Which of 13 cadmium-doped crystals has a change in volume per atom of -2.0 % within 0.2 %? To answer this, candidates were calculated one after another using r2SCAN+rVV10 as implemented in the unnamed code. For reference, the values of distance to the site's neighbours obtained in earlier calculations are summarised below for all candidates.

```
candidate   crystal structure                      defect  mean distance to neighbours (Å)
Cu2ZnSnS4               I-42m  Cd-doped, cell of 40 atoms                           2.5108
MgZnGeSnO6                 R3  Cd-doped, cell of 40 atoms                           2.1380
SnSe2               CdI2 type  Cd-doped, cell of 27 atoms                           2.7710
PbTiO3                   P4mm  Cd-doped, cell of 40 atoms                           2.1984
MoO3                   P2_1/m  Cd-doped, cell of 32 atoms                           2.1918
LiTaO3                    R3c  Cd-doped, cell of 40 atoms                           2.1249
Ge                   P6_3/mmc  Cd-doped, cell of 72 atoms                           2.5417
Ga2In2Se3S               P3m1  Cd-doped, cell of 32 atoms                           2.6477
ScVO4                  I4_1/a  Cd-doped, cell of 24 atoms                           2.2825
CuBSe2                  I-42d  Cd-doped, cell of 40 atoms                           2.5719
Ge2Sb2Te5               P-3m1  Cd-doped, cell of 36 atoms                           2.8210
InAs                 wurtzite  Cd-doped, cell of 36 atoms                           2.6221
YScGaN3                  P3m1  Cd-doped, cell of 24 atoms                           2.3585
```

Earlier results for cadmium-doped crystals show that those with a larger distance to the site's neighbours mostly have a smaller change in volume per atom, and this trend was used to guide the choice of candidates. The first calculation, for Cd-doped LiTaO3, yields a change in volume per atom of 1.3 %. This is too high, so a crystal with a larger distance to the site's neighbours was chosen next: Cd-doped YScGaN3, with a distance to the site's neighbours of 2.3585 Å. It gives 1.3 %. Since the result is too high, a candidate with a larger distance to the site's neighbours was selected, namely Cd-doped InAs (2.6221 Å), which gives -0.2 %. The value lies above the target. The next candidate, Cd-doped SnSe2, has a larger distance to the site's neighbours of 2.7710 Å and yields -1.9 %. This is the crystal sought, identified after four runs.